The search covers 11 crystals of space group P4/mmm. Its aim is a transverse speed of sound of 1.8 km/s, within 0.1 km/s. Each step is one calculation with PET-OMat-S in UPET.

Each candidate has a volume per atom from earlier calculations. These values are collected in the table.

\begin{tabular}{lr}
\hline
candidate & volume per atom (Å³) \\
\hline
Mn6GePb & 13.18 \\
NiW & 13.37 \\
Al2PtIr & 14.26 \\
Re3MoO12 & 13.67 \\
HfTiRu4Si4 & 15.38 \\
Ca2TiVO6 & 11.58 \\
Ni2AuSn & 14.84 \\
ZnHgSeS & 20.76 \\
K2FeAuH6 & 12.44 \\
AlNi & 12.02 \\
HgPbTe2 & 32.54 \\
\hline
\end{tabular}

For crystals of space group P4/mmm, the volume per atom and the transverse speed of sound tend to move in opposite directions. A larger volume per atom usually means a lower transverse speed of sound. The search uses this pattern. The first candidate is AlNi. Its transverse speed of sound comes out as 3.5 km/s. The target is lower. Hence ZnHgSeS is tried, whose volume per atom is larger at 20.76 Å³. Its value is 1.9 km/s. The crystal matches the target within the tolerance. No further candidates are needed.